We look among 12 crystals of space group P-62m for a density of states near the Fermi level of 0.09 states/eV per atom, within 0.02 states/eV per atom. The density of states near the Fermi level is computed for a single candidate at a time, using LAK in VASP 6.6.1. Earlier calculations give the volume per atom of each candidate. The table lists them.

```
candidate,volume per atom (Å³)
ScHf5,23.565
YAlNi,18.699
TaN,11.677
HfRhGe,16.853
Al2Pd,15.322
TaP,18.297
ScTi5,19.061
TaAs,20.539
HfRhSi,15.996
HfAlNi,15.851
Ta2CrN3,11.140
ScTa5,20.126
```

Earlier results for crystals of space group P-62m show a pattern. Those with a larger volume per atom mostly have a higher density of states near the Fermi level. This guides the choice of the next candidate.

For Al2Pd, the first candidate, the density of states near the Fermi level is 0.32 states/eV per atom. To bring the value down, we need a smaller volume per atom. TaN has 11.677 Å³ and gives 0.08 states/eV per atom. The result is within the tolerance of the target value. This crystal is the answer.